## Dependence of the minimum direct gap of Si3Ge3N8 (Pm) on biaxial strain in the (001) plane

The aim is to find the biaxial strain in the (001) plane at which the minimum direct gap of Si3Ge3N8 (Pm) reaches 3.146 eV, within 0.006 eV. Calculations with PBE in VASP 6.6.1 are used to answer this. Runs can be carried out at -0.5, 0, +0.5 and +1 %, and at no other settings.

Starting at +1 %, the calculation returns 3.053 eV. Because the opening run at the extreme end of the range already produced a value below the target, the search could move in one direction only. At 0 % the result was 3.144 eV. That value is acceptable, and the search is complete.